Using revPBE in SIESTA, the bulk modulus was calculated for one candidate at a time, to find which of 9 crystals of the CsCl type reaches 214 GPa, within 7 GPa. The volume per atom of each candidate is known from earlier calculations and listed below.

```
candidate  volume per atom (Å³)
FeMo                     13.976
AlRu                     13.690
HfRu                     17.377
AlNi                     12.322
LiHg                     17.909
GaRu                     14.239
BaSr                     55.925
TiRu                     14.895
NbV                      16.197
```

Within crystals of the CsCl type, the volume per atom and the bulk modulus have mostly moved in opposite directions in earlier results: a larger volume per atom, a lower bulk modulus. That helps decide where to look. The search begins with HfRu, which gives 195 GPa. Too low, so we looked for a smaller volume per atom. The choice is FeMo, whose volume per atom is 13.976 Å³, and the result is 209 GPa. That matches the target of 214 GPa, and the search ends with this crystal.